Which pressure gives SrZrAl2O6 (P4/mmm) the lattice parameter c we want

At what pressure does the lattice parameter c of SrZrAl2O6 (P4/mmm) come to 7.3434 Å, to within 0.0050 Å? I looked for it with MACE-MPA-0, run in MACE. The runs are limited to 0, 2, 4, 6 and 8 GPa.

At 4 GPa, the first result is 7.3877 Å. Right now the value is too high. Since pressure usually shortens the lattice parameters, I moved to 6 GPa. The value there is 7.3642 Å. The linear estimate from the last two runs is about 7.8 GPa. I used 8 GPa, the closest setting, and got 7.3419 Å. That result meets the target within the tolerance. No further runs are needed.

This table gives each run in the order I made it.

```
pressure (GPa)   c (Å)
4               7.3877
6               7.3642
8               7.3419
```